Finding the strain along [100] under uniaxial stress at which SiGeO4 (P2_1/c) reaches a target minimum direct gap

At which strain along [100] under uniaxial stress does the minimum direct gap of SiGeO4 (P2_1/c) come to 4.732 eV, within 0.006 eV? This was determined from HSE06@PBE calculations in GPAW 26.7.0. For the geometries, we relied on an earlier relaxation with PBE. Only the settings -1, -0.5, 0, +0.5 and +1 % are accessible in the present set of runs.

A first calculation at 0 % results in 4.716 eV. This is too low. Since one run does not show which direction to take, a second run was made at −1 %, giving 4.779 eV.

The target lies between the results at −1 % and 0 %, so −0.5 % was tried next. It gives 4.745 eV. Between the adjacent settings −0.5 % and 0 % the result passes through the target of 4.732 eV, yet neither falls within the tolerance. −0.5 % gives the nearest value, 4.745 eV. Interpolating linearly, the target would be met at about −0.28 %.

The runs described above are listed below in the order in which they were performed.

```
strain (%)  minimum direct gap (eV)
0                             4.716
−1                            4.779
−0.5                          4.745
```